# Screening crystals of space group R3 that contain phosphorus by formation energy

10 crystals of space group R3 that contain phosphorus are candidates. Target formation energy: −0.2468 eV/atom, within 0.0300 eV/atom. Each is calculated in turn with MACE-MPA-0 in MACE.

From earlier calculations, the candidates have the following mean nearest-neighbour distances.

```
candidate   mean nearest-neighbour distance (Å)
Ag6SbPS6                                   2.36
Li2BiPO6                                   1.85
AlGa5As4P2                                 2.43
In8AsP7                                    2.57
Al8AsP7                                    2.34
Ag6AsPO6                                   1.97
Ga8AsP7                                    2.36
SnBiPS6                                    2.37
Ag6SbPSe6                                  2.54
Ga5SbAs4P2                                 2.44
```

In earlier results for crystals of space group R3 that contain phosphorus, the formation energy is mostly higher when the mean nearest-neighbour distance is larger. This is used to pick candidates.

Run 1 is In8AsP7, with formation energy at −0.0886 eV/atom. The result is too high, so Ag6SbPSe6 follows, its mean nearest-neighbour distance smaller at 2.54 Å. Result −0.1067 eV/atom. To bring the result down, Ga5SbAs4P2 was tried, having a smaller mean nearest-neighbour distance of 2.44 Å. It gives −0.2420 eV/atom. This crystal meets the target of −0.2468 eV/atom within tolerance. Search ends.